At which pressure does AlAs (zinc blende) attain an isotopically pure lattice thermal conductivity at 300 K of 73.46 W/(m K) within 0.20 W/(m K)? I address this question with PBEsol in VASP 6.6.1. The settings available to me were 0, 1, 2 and 3 GPa, and I have no results in between.

The initial run at 1 GPa gives a value of 74.22 W/(m K). Since the result is too high and one run does not indicate the direction, I add a run at 3 GPa, which gives 76.47 W/(m K).

A linear estimate from the last two points gives about 0.3 GPa. I therefore run at 0 GPa, the nearest available setting, and get 73.38 W/(m K). The result agrees with 73.46 W/(m K) within the tolerance, which concluded the search. In total I made three runs.